## Thickness of a film with (001) faces as a means to set the ionisation energy of Li2O (Pnma)

The aim here is to find the thickness of a film with (001) faces that gives Li2O (Pnma) an ionisation energy of 4.119 eV, within 0.006 eV. All runs use rev-vdW-DF2, in CP2K. The geometry of each crystal was relaxed beforehand, using HSE06. Values can be obtained at 5.8, 8.7, 11.7 and 14.6 Å, but not in between.

At 8.7 Å, the first run gives 4.052 eV.

This lies below the target. To find the direction, a second run is made at 5.8 Å. The result is 3.849 eV.

The direction was wrong. The next run is therefore at 11.7 Å. It gives 4.121 eV.

This meets the target of 4.119 eV within the tolerance. The search is complete.

The table below lists all runs in the order in which they were made.

| thickness (Å) | ionisation energy (eV) |
|---|---|
| 8.7 | 4.052 |
| 5.8 | 3.849 |
| 11.7 | 4.121 |